**Matching a wanted volume per atom within crystals that contain iron**

The volume per atom should be 13.894 Å³, within 0.100 Å³. Candidates: 12 crystals that contain iron, calculated in turn with LAK in VASP.

Candidates with their known mean atomic mass:

| candidate | mean atomic mass (u) |
|---|---|
| Fe2PtSn (F-43m) | 106 |
| FePt3 (Cu3Au type) | 160 |
| FeNi (CsCl type) | 57 |
| Ba2TaFeO6 (P4/mmm) | 61 |
| Hf3Fe6Sn2C (P-3m1) | 93 |
| Fe3Ni2Pt (P4/mmm) | 80 |
| Sr2LuFeO6 (Fm-3m) | 50 |
| Fe2Ni (antifluorite) | 57 |
| LaFeO3 (cubic perovskite) | 49 |
| FePd3 (Cu3Au type) | 94 |
| Zr6FeTe2 (P-62m) | 95 |
| MnFe (P4/mmm) | 55 |

For crystals that contain iron, earlier results link mean atomic mass and volume per atom: where the mean atomic mass is higher, the volume per atom is mostly larger as well. This sets the order of the search.

1. LaFeO3 is calculated first and gives 12.378 Å³.
2. Too low. Ba2TaFeO6, whose mean atomic mass is 61 u, is higher in mean atomic mass and gives 13.844 Å³.

The result is close enough to 13.894 Å³, and the search ends with this crystal.